The target is a volume per atom of 13.5 Å³, within 0.9 Å³. There are 15 crystals that contain gallium to choose from. Candidates are calculated one by one, using SevenNet-0 in SevenNet. For each candidate, the mean atomic mass is known in advance. It is shown below.

```
candidate      structure  mean atomic mass (u)
Ga3In3As5P            P1                  79.9
ScGa2InO6             R3                  39.5
Y3Sc2GaN6           P4mm                  42.5
Al3GaIn2N6            Cm                  38.7
MgGa2O4           spinel                  32.5
Cr3Ga              Pm-3n                  56.4
Ga2SbAs              R3m                  84.0
GaIn2Sb3              Cc                 110.8
MgGa2O4              R3m                  32.5
ScAlGa2O6             R3                  30.7
GaInSb2             Ima2                 107.0
Al2Ga3InAs6         P3m1                  69.0
Ga3SbAs2            P3m1                  80.1
Ga3In3Sb3AsP2         Pm                  88.0
GaF3                R-3c                  31.7
```

Among crystals that contain gallium, a higher mean atomic mass mostly goes with a larger volume per atom. Earlier results show this. We use it to pick the next candidate. The first calculation is for MgGa2O4 (spinel). It gives a volume per atom of 10.8 Å³. The value falls short. So the search moves to a higher mean atomic mass. Next is ScGa2InO6, with 39.5 u. It yields 11.3 Å³. A linear estimate from the last two results gives a mean atomic mass of about 70.3 u. Al2Ga3InAs6 is nearest among those left. Its mean atomic mass is 69.0 u, and it gives 24.6 Å³. A straight line through the last two results puts the target at a mean atomic mass of about 44.4 u. Among the crystals left, Y3Sc2GaN6 comes nearest, at 42.5 u. It gives 13.1 Å³. That is close enough to 13.5 Å³. So this crystal is the answer. It took four runs.